Screening crystals that contain sulfur for a target effective hole mass

Which of 12 crystals that contain sulfur has an effective hole mass of 0.175 mₑ, within 0.020 mₑ? The effective hole mass is calculated with LDA in FLEUR, one candidate at a time. Before the property calculations, each structure was relaxed with PBE+D3(BJ).

Previous calculations provide the band gap for each candidate, shown in the table.

| candidate | band gap (eV) |
|---|---|
| Bi4TeS5 (C2/m) | 0.5 |
| GaInS2 (P3m1) | 0.7 |
| In2SeS (P6_3mc) | 0.4 |
| Sb2TeSeS (P2/m) | 0.3 |
| GaInS2 (P-3m1) | 0.8 |
| Hf2SeS3 (P3m1) | 0.3 |
| Hf3PtS8 (P2/m) | 0.8 |
| ZrSnS4 (P-3m1) | 0.6 |
| Bi2SCl2O (P-4m2) | 1.1 |
| WS2 (P6_3/mmc) | 0.8 |
| Bi2SI2O (P-4m2) | 1.1 |
| Bi4TeSe2S3 (Cm) | 0.4 |

Among crystals that contain sulfur, a larger band gap has mostly gone with a larger effective hole mass in earlier results, and the search uses this.

First run: ZrSnS4, giving 0.644 mₑ.

The result is above the target. We move to a smaller band gap and take Sb2TeSeS (0.3 eV), which gives 0.171 mₑ.

It meets the target 0.175 mₑ, and the search ends with this crystal.